# Which biaxial strain in the (010) plane gives ZnSiN2 (Pna2_1) the wanted minimum direct gap

At which biaxial strain in the (010) plane does the minimum direct gap of ZnSiN2 (Pna2_1) reach 3.424 eV, within 0.020 eV? We answer this with PBEsol calculations in VASP. Settings available for runs: 0, +0.8, +1.6 and +2.4 %. Intermediate values are not covered.

A first run at 0 % yields 3.610 eV.

+1.6 % is tried next and gives 3.431 eV. It was the only direction left, because the first run used an extreme setting and its value was too high. With this result inside the tolerance, the search is complete.